We search 10 crystals of two elements for a density of 3.82 g/cm³, within 0.10 g/cm³. The calculations use PBE in the unnamed code. One candidate is done at a time.

Candidates and their known mean atomic mass:

| candidate | mean atomic mass (u) |
|---|---|
| Ga3S (Cu3Au type) | 60.31 |
| Si3Bi (Im-3m) | 73.31 |
| Al4Ni (I4/m) | 33.32 |
| PbF2 (Imm2) | 81.73 |
| Cd2S (Cmcm) | 85.63 |
| PbTe (P-3m1) | 167.40 |
| Ti2C5 (P-3m1) | 22.26 |
| BaMn3 (Cu3Au type) | 75.54 |
| GaN (Cm) | 41.87 |
| MoSe3 (P-62m) | 83.22 |

The choice rests on earlier results for crystals of two elements. In these, the mean atomic mass and the density mostly rise together.

The first candidate is BaMn3. Its density comes out at 6.19 g/cm³.

Too high. Next comes a crystal with a lower mean atomic mass, Ti2C5 (22.26 u). Result: 3.86 g/cm³.

Ti2C5 gives 3.86 g/cm³. This meets the target of 3.82 g/cm³. The search took two runs.